**Finding the right biaxial strain in its plane for a target band gap of MoO2 (single layer)**

At what biaxial strain in its plane is the band gap of MoO2 (single layer) equal to 0.20 eV, within 0.04 eV? We settle this with PBEsol calculations in Quantum ESPRESSO. Keep in mind that the runs are limited to 0, +1, +2 and +4 %.

A first run at 0 % comes out at 0.99 eV. We started at the edge of the range and landed too high. From here the search can only go one way, so we try +2 %. This gives 0.55 eV. Drawing a straight line through the last two results, we expect the target at about +3.6 %. At +4 %, the nearest setting we can use, the result is 0.18 eV. This is within the tolerance, and no further runs are needed.